The pressure needed for a set lattice parameter a of AlCuO2 (P6_3/mmc)

For AlCuO2 (P6_3/mmc), find the pressure that gives a lattice parameter a of 2.83 Å, within 0.01 Å. Method PBEsol, program VASP 6.6.1. Choice of setting is restricted to 0, 4, 8 and 12 GPa.

Beginning at 0 GPa: 2.85 Å. Pressure usually shortens the lattice parameters. With the value too high, this points to 8 GPa, which gives 2.80 Å. A straight line through the last two runs reaches the target near 3.2 GPa. The nearest available setting is 4 GPa, which gives 2.82 Å. This lies within tolerance. No further runs are needed.